**Finding the biaxial strain in its plane at which MoO3 (single layer) reaches the wanted minimum direct gap**

We look for the biaxial strain in its plane at which MoO3 (single layer) has a minimum direct gap of 4.33 eV, within 0.02 eV. All runs use HSE06@PBE in GPAW 26.7.0. The structures used here had been relaxed with PBEsol. The available settings are limited to 0, +0.5, +1 and +2 %.

The first run, at 0 %, gives 4.15 eV. Result of the first run: too low, at the end of the range of settings. The search therefore continues on the one remaining side, with +1 %, which gives 4.32 eV. This is close enough to the target, and the search ends after two runs.